This part of the work searches over biaxial strain in the (0001) plane for W3MoSe7S (P3m1) until its effective hole mass matches 1.04 mₑ to within 0.01 mₑ, using r2SCAN+rVV10 calculations in VASP 6.6.1. The crystal structures were relaxed beforehand with rev-vdW-DF2. The available settings are -1, 0, +1 and +2 %, and nothing in between can be run.

First up is the run at 0 %, which gives 0.95 mₑ.

That is too low, and one run doesn't tell us which way to go, so we tried +1 % next. It gives 0.89 mₑ.

Following a straight line through the last two runs, the target should be near -1.5 %. At -1 %, the nearest setting available, we get 1.04 mₑ.

With that inside the tolerance, we can stop. The search used three runs altogether.

For reference, the full set of runs follows in the order they were carried out.

| strain (%) | hole mass (mₑ) |
|---|---|
| 0 | 0.95 |
| 1 | 0.89 |
| -1 | 1.04 |